The question is which of 9 crystals of three elements has a maximum zone-centre phonon frequency without LO shift of 382.16 cm⁻¹, within 20.00 cm⁻¹. The maximum zone-centre phonon frequency without LO shift is calculated with PBE in the unnamed plane-wave code, one candidate at a time.

The mean nearest-neighbour distance of each candidate is known from earlier calculations. The values are listed below.

| candidate | structure | mean nearest-neighbour distance (Å) |
|---|---|---|
| ZrSiC2 | P6_3mc | 1.963 |
| Ga2CO | R3m | 1.986 |
| LaCo2Si2 | I4/mmm | 2.463 |
| VNCl | Cmmm | 2.065 |
| CdHgS2 | P4/mmm | 2.764 |
| ZrGeN2 | R-3m | 2.301 |
| VSiC2 | P3m1 | 1.910 |
| Al5GaN6 | P31m | 1.907 |
| PdPtSn2 | P-3m1 | 2.767 |

Guide for the search: earlier results for crystals of three elements. In these, the maximum zone-centre phonon frequency without LO shift is mostly lower where the mean nearest-neighbour distance is larger. PdPtSn2 is calculated first. It gives 196.40 cm⁻¹. Too low. The next pick is LaCo2Si2, whose mean nearest-neighbour distance is smaller, at 2.463 Å. It gives 370.12 cm⁻¹. This crystal matches the target of 382.16 cm⁻¹. The search is complete after two runs.